Which of these 12 crystals that contain cobalt has a mean nearest-neighbour distance of 2.626 Å, within 0.020 Å? We find out by running PBEsol in Quantum ESPRESSO 7.5 on one candidate at a time. We already know the mean atomic mass of every candidate, so we list it here:

| candidate | structure | mean atomic mass (u) |
|---|---|---|
| NaLi2Co3O6 | C2/m | 25.8 |
| Na2GaCoO4 | C2/m | 29.8 |
| CoSiC | half-Heusler | 33.0 |
| FeCo | Amm2 | 57.4 |
| CaLi9Co2 | P6/mmm | 18.4 |
| Al3Co2Ni2 | R-3m | 45.2 |
| Fe2CoNi2Pt3 | Pmmm | 109.2 |
| VCoSi | half-Heusler | 46.0 |
| Fe4Co | I4/mmm | 56.5 |
| FeCoPt2 | I-4m2 | 126.2 |
| HfCo2Pt2 | I4/mmm | 137.3 |
| Co2Pd | Immm | 74.8 |

Earlier results for crystals that contain cobalt show that those with a higher mean atomic mass mostly have a larger mean nearest-neighbour distance. We use that to pick which candidate to try.

1. We start with FeCo, and its mean nearest-neighbour distance comes out at 2.408 Å.
2. Since we're below the target, we try Fe2CoNi2Pt3, with its higher mean atomic mass of 109.2 u. It gives 2.563 Å.
3. We take a linear estimate through the last two results: a mean atomic mass of about 130.3 u. The best match left is FeCoPt2, at 126.2 u, which gives 2.642 Å.

Here we find it: this is the crystal we are after.